## Band gap of ZnGa2S4 (I-42m) as a function of thickness of a film with (101) faces

At which thickness of a film with (101) faces does the band gap of ZnGa2S4 (I-42m) reach 1.97 eV, within 0.01 eV? Calculations with PBEsol in GPAW answer this. The data set covers 4.7, 9.3, 14 and 18.6 Å and no other settings.

The search begins at 18.6 Å, with a result of 1.78 eV. The first run used a setting at one end of the range. Its result was too low. Only settings on one side are left. The next run uses 9.3 Å and gives 1.97 eV. This matches the target of 1.97 eV within the tolerance. The search stops after two runs.